Locating the biaxial strain in the (001) plane at which Ca2TiSiO6 (Fm-3m) attains a given density

At what biaxial strain in the (001) plane does the density of Ca2TiSiO6 (Fm-3m) reach 3.886 g/cm³, within 0.010 g/cm³? We answer this with PBEsol calculations in the unnamed plane-wave code. Runs are limited to 0, +1.5, +3 and +4.5 %, and no intermediate settings are available.

A first calculation is made at +3 % and gives 3.967 g/cm³. Physically, stretching a crystal usually lowers its density. As the value so far is too high, the next run was made with +4.5 %, which yields 3.884 g/cm³. This lies within the tolerance, and the search is complete after two runs in total. The interpolated setting for exactly 3.886 g/cm³ is about +4.46 %.